**The mean nearest-neighbour distance of crystals of space group Pmm2 and the search for a target value**

In this section I try to find which of 13 crystals of space group Pmm2 has a mean nearest-neighbour distance of 2.590 Å to within 0.020 Å, calculating the mean nearest-neighbour distance of one candidate after another with optB88-vdW in CP2K.

The following table gives the mean atomic mass of each candidate, which was known before the search.

| candidate | mean atomic mass (u) |
|---|---|
| TaNbAs2 | 105.92 |
| AlGaSbAs | 73.35 |
| Ta3VS10 | 65.31 |
| ZrVMo2Si4 | 55.80 |
| SiSn2Pb | 118.18 |
| AlB3As2N2 | 29.66 |
| NbW3Se8 | 106.35 |
| Zr2TaNbN4 | 64.04 |
| Hf2TaNbN4 | 85.86 |
| SnGeSiC | 57.86 |
| Si2GeC | 35.20 |
| TaNbWMoSe8 | 98.78 |
| TiTaSn2O6 | 56.22 |

Previous results for crystals of space group Pmm2 reveal a tendency for a higher mean atomic mass to accompany a larger mean nearest-neighbour distance, and the candidates were chosen with this in mind.

The first calculation was done for TaNbAs2, and the result is 2.646 Å.

The result is too high, which points to a lower mean atomic mass. The next candidate is therefore TaNbWMoSe8, with a mean atomic mass of 98.78 u, and it gives 2.588 Å.

That is within the tolerance, which identifies this crystal as the one being searched for.